# Among point defects in crystals that contain carbon: a crystal with a target change in volume per atom

Which of 14 point defects in crystals that contain carbon has a change in volume per atom of 1.2 %, within 0.2 %? This is found by calculations with PBEsol in Quantum ESPRESSO 7.5, one candidate at a time. Earlier work provides distance to the site's neighbours for each candidate, as listed in the following table.

```
candidate  crystal structure                                                              defect  mean distance to neighbours (Å)
C                    diamond  N-doped, +0.5% biaxial strain in the (111) plane, cell of 32 atoms                             1.59
Nb2AlC              P6_3/mmc                                          Zn-doped, cell of 32 atoms                             2.97
NbC                rock salt                                                             12.5% N                             2.27
Hf4CN3                  R-3m                                                             16.7% B                             2.33
MoSi4C5                 P3m1                                                                5% N                             1.99
NbInC2                P6_3mc                                           P-doped, cell of 32 atoms                             2.43
Mo2C                    Pbcn                                                               25% B                             2.14
Zr3NbC4                 R-3m                                           N-doped, cell of 32 atoms                             2.32
TaC                rock salt                                          Sc-doped, cell of 54 atoms                             2.25
HfC                   I4/mmm                        25% N, +1% biaxial strain in the (001) plane                             2.31
Zr3CN                    R3c                                                               25% S                             2.46
MgAl2C2                P-3m1                                                             8.33% P                             2.36
ZrNb3C4                 R-3m                                           P-doped, cell of 32 atoms                             2.41
ZrTa3C4                 C2/m                                                             16.7% W                             2.22
```

It has been found for point defects in crystals that contain carbon that, where the distance to the site's neighbours is larger, the change in volume per atom is mostly larger as well. This guides the search.

The first choice is Zr3CN with 25% S, with a result of 3.3 %. Too high a value is found. Next comes Mo2C with 25% B, whose distance to the site's neighbours is smaller, at 2.14 Å. The result is 1.2 %. This is the crystal that was looked for, and the search ends.